Among 10 crystals of space group P31m, one with an effective electron mass of 0.339 mₑ, within 0.010 mₑ, is wanted. The calculations are done with PBEsol in the unnamed plane-wave code, candidate by candidate.

For each candidate we already have the band gap from previous calculations:

\begin{tabular}{lr}
\hline
candidate & band gap (eV) \\
\hline
Al2Ga3InAs6 & 0.408 \\
Sc3Al3Ga5BN12 & 2.296 \\
Li2Al3AgTe6 & 0.360 \\
AlGa2In3N6 & 0.563 \\
Zn6Te3SeS2 & 0.324 \\
ZnCd5SeS5 & 1.033 \\
Sc6AsN5 & 1.739 \\
B6AsN5 & 3.450 \\
Na6S5O & 0.852 \\
Al3In3Sb2As3P & 0.427 \\
\hline
\end{tabular}

The choice of candidate is guided by earlier results for crystals of space group P31m, in which a larger band gap mostly came with a larger effective electron mass.

1. We begin with Zn6Te3SeS2. Its effective electron mass comes out as 0.110 mₑ.
2. The value falls short of the target, so we go to a larger band gap. For Na6S5O (band gap 0.852 eV), the result is 0.345 mₑ.

That is close enough to 0.339 mₑ, and the search among the crystals is complete.